# Matching a wanted formation energy within a set of crystals that contain lead

Among 14 crystals that contain lead, one with a formation energy of -1.006 eV/atom, within 0.100 eV/atom, is sought. Calculations with PBEsol in Quantum ESPRESSO 7.5 are run one candidate at a time.

We start from known values of the volume per atom. Earlier calculations give them for all candidates, as listed below.

| candidate | structure | volume per atom (Å³) |
|---|---|---|
| PbSeO3 | P2_1/m | 15.619 |
| SrTi2PbO6 | Imm2 | 12.063 |
| TiRePb2O6 | Fm-3m | 12.204 |
| SiGePbC | I2_12_12_1 | 18.852 |
| CdPb3Te3Se | P4/mmm | 30.667 |
| Ga4Pb | P4/nbm | 21.350 |
| Pb7Se3S4 | R-3m | 26.750 |
| LaTiAlPbO6 | F-43m | 11.386 |
| YPb3 | Cu3Au type | 27.704 |
| PbTiO3 | R3m | 12.312 |
| GePb4C | P3m1 | 26.310 |
| Mg2CdPbF8 | I4/mmm | 12.529 |
| Li2HgPb | P6_3/mmc | 22.847 |
| TlPbBrCl2 | Pmma | 35.356 |

Among crystals that contain lead, a larger volume per atom mostly goes with a higher formation energy. This follows from earlier results and guides the search.

The search begins with Pb7Se3S4. Its formation energy is -0.552 eV/atom.

Too high. A crystal with a smaller volume per atom is next. Li2HgPb has 22.847 Å³ and gives -0.230 eV/atom.

The result for Li2HgPb went the wrong way. The volume per atom is clearly not the only factor. The search goes on. Since the value is too high, we move to a smaller volume per atom. The candidate is PbSeO3 (15.619 Å³), which gives -1.095 eV/atom.

This crystal is the one we looked for. The search ends here.